Which of 9 films that contain oxygen has an ionisation energy of 6.7 eV, within 0.1 eV? We calculate the ionisation energy one candidate at a time with BLYP in VASP. All calculations start from structures relaxed with PBEsol.

Earlier calculations give the band gap of each candidate, listed below.

```
candidate,crystal structure,film,band gap (eV)
InCu3O2(0001),R-3m,6.5 Å,1.09
HfSiO4(010),Cmmm,9.8 Å,1.08
ZrHfO4(010),Pc,5.0 Å,3.45
YNbO4(001),P2/c,10.5 Å,3.50
ZrGeO4(001),I4_1/a,7.9 Å,3.90
ZrO2(010),Pnma,8.0 Å,4.57
ZrTiO4(100),I-4m2,7.8 Å,3.01
BiAsO4(001),I4_1/a,5.8 Å,2.72
La2MgTiO6(010),P2_1/c,11.1 Å,2.91
```

For films that contain oxygen, earlier calculations suggest that the band gap and the ionisation energy tend to rise together: a larger band gap mostly means a higher ionisation energy. That guides which candidate to try.

We start with La2MgTiO6(010), which gives an ionisation energy of 5.6 eV. That is too low, so a crystal with a larger band gap is next: ZrGeO4(001), whose band gap is 3.90 eV. It gives 7.4 eV. A straight line through the last two results puts the target at a band gap of about 3.52 eV. Of the candidates left, YNbO4(001) comes nearest (3.50 eV), and it gives 7.1 eV. From a straight line through the last two results, the target lies at a band gap of about 2.97 eV. The best match left is ZrTiO4(100), with 3.01 eV, and it gives 6.6 eV. So this is the one, and no further candidates need checking.